## Screening crystals of four elements for a wanted minimum optical phonon frequency

We are looking for a crystal among 9 crystals of four elements with a minimum optical phonon frequency of 96.76 cm⁻¹, give or take 3.00 cm⁻¹. Each candidate is calculated in turn with PBEsol in Quantum ESPRESSO. We start from the bulk modulus of the candidates, which earlier calculations have already provided.

| candidate | structure | bulk modulus (GPa) |
|---|---|---|
| MgBeCdS3 | P3m1 | 65 |
| AlGaSbAs | R3m | 59 |
| Cs2NaScF6 | Fm-3m | 39 |
| SiGe2PbO8 | Cmmm | 208 |
| MgCd2TeS2 | P3m1 | 50 |
| HfTa3CN3 | Pm-3m | 340 |
| Zr2TiTaN4 | P4/mmm | 296 |
| Zn3CdSeS3 | P3m1 | 69 |
| CdSiAsP | I2_12_12_1 | 74 |

The choice is guided by a trend seen in earlier results for crystals of four elements: the ones with a higher bulk modulus mostly have a higher minimum optical phonon frequency.

Starting with Cs2NaScF6, we get 72.88 cm⁻¹. That is too low. The next candidate, CdSiAsP, has a higher bulk modulus (74 GPa) and gives 51.96 cm⁻¹. The result for CdSiAsP went the wrong way, so the bulk modulus alone does not decide it. We continue with the search. Since that falls short, we go for a higher bulk modulus. SiGe2PbO8, with a bulk modulus of 208 GPa, gives 96.17 cm⁻¹. This is close enough to the target of 96.76 cm⁻¹, so the search ends with this crystal after three runs.